We ask at which shear strain between [010] and [001] the minimum direct gap of NaLaTi2O6 (Amm2) reaches 2.54 eV, within 0.02 eV, and answer with PBE calculations in VASP 6.6.1. Runs are available at 0, +1.8, +3.6 and +5.4 % and at no other setting, so the answer must be one of these.

At 0 %, our first run yields 2.42 eV. Our first choice is the setting at one end of the range, and the result is too low. Only one side is left to search. We continue with +3.6 %, which gives 2.63 eV. The last two runs, joined by a straight line, put the target at about +2.1 %. We take +1.8 % as the nearest setting and find 2.53 eV. The result matches 2.54 eV within the tolerance, which ends the search.